To find out which strain along [0001] under uniaxial stress gives Si3Ge7 (R3m) a volume per atom of 23.595 Å³, within 0.030 Å³, we carry out a series of GFN1-xTB calculations in tblite 0.8.0. Calculations are available only at the following settings: 0, +1.5, +3 and +4.5 %.

The search opens with a run at +4.5 %, which gives 24.182 Å³.

With the result too high, we can rely on a simple physical fact: stretching a crystal usually gives it more volume. The setting that this suggests next is +3 %, and it gives 23.988 Å³.

Following a straight line through the previous two results leads to about 0.0 %, so the next run is at 0 %. It gives 23.613 Å³.

This is close enough to 23.595 Å³ to end the search, which took three runs in total.